The aim is to identify which of 10 crystals of space group R-3m has a mean nearest-neighbour distance of 2.11 Å within 0.03 Å. Candidates are calculated one after another with PBEsol in VASP. The mean atomic mass of each candidate is already known and is listed in the following table.

| candidate | mean atomic mass (u) |
|---|---|
| CaPbTe2 | 126 |
| Sr2BrN | 67 |
| Al4WC5 | 35 |
| CoCu4Ru | 69 |
| TaCrN2 | 65 |
| Y2GaIn2N5 | 55 |
| ZrNbC2 | 52 |
| Fe3Co3O8 | 34 |
| In4C3 | 71 |
| Li3Fe3PdO8 | 28 |

Candidates are selected using a trend found in earlier results for crystals of space group R-3m: those with a higher mean atomic mass mostly have a larger mean nearest-neighbour distance.

As the first candidate, In4C3 is calculated, and its mean nearest-neighbour distance comes out as 2.22 Å. A lower mean atomic mass is sought in the next candidate because the last result lies above the target. This leads to TaCrN2, with 65 u, which gives 2.09 Å. With this result inside the tolerance, the crystal is identified as the one sought, after two runs.